### A search of crystals that contain boron for a given formation energy

Which of 13 crystals that contain boron has a formation energy of -2.223 eV/atom, within 0.090 eV/atom? To find out, the formation energy was calculated for one candidate after another with PBE in Quantum ESPRESSO 7.5.

The mean atomic mass of each candidate is already known and is listed in the table below.

| candidate | structure | mean atomic mass (u) |
|---|---|---|
| Al5BP6 | Cm | 27.63 |
| AgBS2 | R3m | 45.70 |
| SrSc2B2O7 | R32 | 25.93 |
| InBBiP | Pmm2 | 91.40 |
| Al4B4Sb5As3 | P3m1 | 61.55 |
| SrLiB3S6 | Cc | 29.03 |
| TaNb2WB4 | R3m | 74.23 |
| VInB2O6 | R-3 | 28.34 |
| AlBP2 | R3m | 24.93 |
| AlB2AsP2 | P3m1 | 30.91 |
| Ga4B3P7 | Cm | 37.72 |
| Al3BSb2As2 | Amm2 | 60.64 |
| Cd2B2O5 | P-1 | 36.27 |

Among crystals that contain boron, previous results show that the formation energy is mostly higher where the mean atomic mass is higher, so the choice was guided by the mean atomic mass.

The search started with Cd2B2O5, giving a formation energy of -1.847 eV/atom. As this is too high, a crystal with a lower mean atomic mass was needed, and VInB2O6, at 28.34 u, gives -2.165 eV/atom. This is close enough to -2.223 eV/atom to meet the tolerance, so this crystal is the one that was wanted.